Which biaxial strain in the (100) plane gives CrWSi2Ge2 (Amm2) the required density

MACE-MPA-0 calculations in MACE locate the biaxial strain in the (100) plane that gives CrWSi2Ge2 (Amm2) a density of 8.87 g/cm³, within 0.03 g/cm³. We can run calculations only at -2, -1, 0, +1 and +2 %.

At +2 %, the first run yields 8.44 g/cm³. The current result is too low, and stretching a crystal usually lowers its density. The search therefore tries +1 % next and obtains 8.58 g/cm³. The straight line through the two latest runs hits the target at about -1.1 %. We take -1 %, the nearest setting, and obtain 8.88 g/cm³. This is close enough to 8.87 g/cm³ to meet the tolerance, so no further runs follow.

The runs described above appear below in chronological order.

```json
[
  {"strain (%)": 2, "density (g/cm³)": 8.44},
  {"strain (%)": 1, "density (g/cm³)": 8.58},
  {"strain (%)": -1, "density (g/cm³)": 8.88}
]
```